### Finding the pressure that gives Zr4HfO10 (R-3m) a target band gap

For Zr4HfO10 (R-3m), we look for the pressure giving a band gap of 3.35 eV, accepting results within 0.01 eV. The calculations use PBEsol in the unnamed plane-wave code. The workflow supports runs at the following settings only: 0, 4, 8 and 12 GPa.

At 4 GPa, the initial run yields 3.39 eV. Too high. A single run cannot indicate the direction of change, so we try 0 GPa next, which gives 3.35 eV. The result is close enough to 3.35 eV, and the search stops here after two runs.